Among 8 crystals that contain tellurium, one with an effective hole mass of 0.781 mₑ, within 0.030 mₑ, was to be found. Candidates were calculated one at a time with PBE+D3(BJ) in CP2K 2026.2. The calculations were done on structures that had previously been relaxed with PBE. From earlier calculations, the following values of minimum direct gap are available for the candidates:

```
candidate            minimum direct gap (eV)
Li2GeTeO6 (R3)                          1.78
MgZn2CdTe4 (Cm)                         1.06
Zn5Te2Se2S (R3m)                        0.36
AlGaCu2Te4 (I-4)                        0.40
Cs2Zn3TeN2 (P6/mmm)                     0.41
K6MgTe4 (P6_3mc)                        1.92
K6ZnTe4 (P6_3mc)                        1.59
K6HgTe4 (P6_3mc)                        1.31
```

For crystals that contain tellurium, a larger minimum direct gap has been found in earlier results to go mostly with a larger effective hole mass. The choice was guided by this. For AlGaCu2Te4, the first candidate, the effective hole mass came out as 0.126 mₑ. To bring the result up, K6HgTe4 was taken next, as its minimum direct gap of 1.31 eV is larger. It gave 0.763 mₑ. The tolerance is met, so this is the crystal that was being looked for.